# Setting the transverse strain of ScInCu2O4 (P-3m1) with the strain along [1-100] under uniaxial stress: a worked example

Our task concerns ScInCu2O4 (P-3m1). We look for the strain along [1-100] under uniaxial stress at which its transverse strain is -0.216 %, within 0.050 %. The calculations use MACE-MPA-0+D3(BJ) and run in MACE. Only the following settings can be chosen for a run: -2, -1, +1 and +2 %.

Our starting point is -1 %. There the calculation gives 0.260 %.

The current value is too high. Here the physics helps, since a crystal that is stretched in one direction usually shrinks across it. The next setting is therefore +1 %. It gives -0.248 %.

We have hit the target within the tolerance. The search is over.

For a finer answer, interpolate between the runs. This gives about +0.87 % for exactly -0.216 %.